**Setting the biaxial strain in the (001) plane to get the target band gap for Y2O3 (Ia-3)**

I wanted to find the biaxial strain in the (001) plane at which Y2O3 (Ia-3) has a band gap of 4.703 eV (tolerance 0.010 eV), so I ran VASP with r2SCAN at several settings. I can't choose the setting freely. The runs can be done at -1.2, 0, +1.2 and +2.4 % and at no other values.

My first run, at 0 %, gave 4.668 eV. Since the value was too low and one run says nothing about the direction, I checked +2.4 % too and found 4.494 eV. This made things worse, so I went the other way, to -1.2 %, and found 4.704 eV. This meets the target of 4.703 eV within the tolerance, and I ended the search after three runs.